This protocol describes a search through 8 crystals of space group R3m for a band gap of 2.34 eV, within 0.09 eV. The candidates are calculated one by one with FLEUR at the WC level. Before these calculations, all structures were relaxed with PBEsol.

The following table gives the known mean atomic mass of the candidates.

```
candidate	mean atomic mass (u)
Ta2Nb2C3	83
NiTe	93
AlBAs2	47
Mg4Zn3O7	29
Y2ScAlN4	38
RuSnAs2	92
Co2NiCu	60
GaAlN2	31
```

For crystals of space group R3m, earlier results indicate that the band gap is mostly smaller when the mean atomic mass is higher. The next candidate is chosen with this in mind.

We begin with AlBAs2. Result: 0.36 eV. Too low. The next candidate should have a lower mean atomic mass, so we take Mg4Zn3O7, whose mean atomic mass is 29 u. Result: 2.34 eV. This crystal is therefore the one we were looking for, and the search ends after two runs.